# The minimum direct gap of crystals that contain arsenic: a search for a given value

Calculations with WC in SIESTA are performed on one candidate at a time to find which of 11 crystals that contain arsenic has a minimum direct gap of 0.368 eV, within 0.060 eV. The calculations were carried out on structures that had already been relaxed with PBEsol. The mean atomic mass is already known for each candidate and is listed in the following table.

| candidate | structure | mean atomic mass (u) |
|---|---|---|
| PbAsO3 | Fm-3m | 66.0 |
| Al2Ga2SbAs3 | Fmm2 | 67.5 |
| BaGa2As2 | P2_1/c | 85.3 |
| Li16Ta2As8O | R-3 | 40.3 |
| Al2Ga3Sb3As2 | Imm2 | 77.8 |
| Al4GaAs2P3 | R3m | 42.0 |
| AlGa2Sb2As | P3m1 | 80.8 |
| MgSiAs2 | I-42d | 50.6 |
| SrGa2As2 | P2_1/c | 75.4 |
| GaAlAs2 | Cm | 61.6 |
| BaCa2As2 | Cmc2_1 | 73.5 |

Earlier results for crystals that contain arsenic show that those with a higher mean atomic mass mostly have a smaller minimum direct gap. This trend was used to guide the choice of candidates.

For BaCa2As2, the first crystal calculated, the minimum direct gap comes out as 0.930 eV. This result is too high, so a crystal with a higher mean atomic mass is taken next: AlGa2Sb2As, with a mean atomic mass of 80.8 u. It gives 0.217 eV. A straight line through the last two results places the target at a mean atomic mass of about 79.3 u. Of the remaining candidates, Al2Ga3Sb3As2 comes nearest (77.8 u) and gives 0.327 eV. This crystal is therefore the one that was sought, and the search was concluded after three runs.